This search determines the biaxial strain in the (0001) plane that gives MoSeS (P-3m1) a density of 6.155 g/cm³ within 0.020 g/cm³. Each run is a MACE-MPA-0+D3(BJ) calculation in MACE. The available settings are limited to -4.5, -3, -1.5 and 0 %.

Starting at 0 %, the result is 6.023 g/cm³. The last result is too low. Given that stretching a crystal usually lowers its density, the search moves to -1.5 %. This setting yields 6.152 g/cm³. This is within the tolerance, and the search ends here.